### A search over biaxial strain in the (0001) plane for a target density of NbP (WC type)

This section searches for the biaxial strain in the (0001) plane that brings the density of NbP (WC type) to 6.38 g/cm³, within 0.01 g/cm³. All runs use PET-MAD-S 1.6 in UPET. We can only run the calculations at -1.5, -0.75, 0, +0.75 and +1.5 %.

The first run, at 0 %, gives 6.44 g/cm³.
The current value is too high, and stretching a crystal usually lowers its density. The next setting is therefore +0.75 %. It returns 6.38 g/cm³.
With 6.38 g/cm³ at +0.75 %, the search reaches its target. It needs two runs.